The task: find, among 12 crystals that contain magnesium, a crystal whose maximum zone-centre phonon frequency without LO shift is 260.45 cm⁻¹, within 10.00 cm⁻¹. Each candidate gets its own PBE calculation in VASP.

Earlier calculations give the mean nearest-neighbour distance of each candidate:

| candidate | mean nearest-neighbour distance (Å) |
|---|---|
| Mg3Se2S (I-4m2) | 2.5357 |
| Mg2AsCl (R3m) | 2.5496 |
| Mg3ZnO4 (Cm) | 1.9881 |
| MgCuS2 (P-4m2) | 2.3354 |
| Mg2Hg2TeSe3 (Cm) | 2.6566 |
| MgZn3CdO5 (R3m) | 2.0101 |
| MgCd2SeS2 (P3m1) | 2.5499 |
| Mg3ZnS4 (Pm-3m) | 2.5977 |
| Li3Mg2 (C2/m) | 2.9384 |
| Mg2BeAsP (P3m1) | 2.5007 |
| Mg3Se2S (Imm2) | 2.5112 |
| Mg4ZnSe5 (C2/m) | 2.7232 |

The choice follows a trend seen in earlier results for crystals that contain magnesium. Those with a larger mean nearest-neighbour distance mostly have a lower maximum zone-centre phonon frequency without LO shift.

1. First we calculate Mg2AsCl, which gives a maximum zone-centre phonon frequency without LO shift of 317.29 cm⁻¹.
2. That is too high, so we turn to a crystal with a larger mean nearest-neighbour distance: Mg4ZnSe5, with 2.7232 Å. It gives 262.00 cm⁻¹.

The result lies within the tolerance of the target, which makes this the crystal we seek.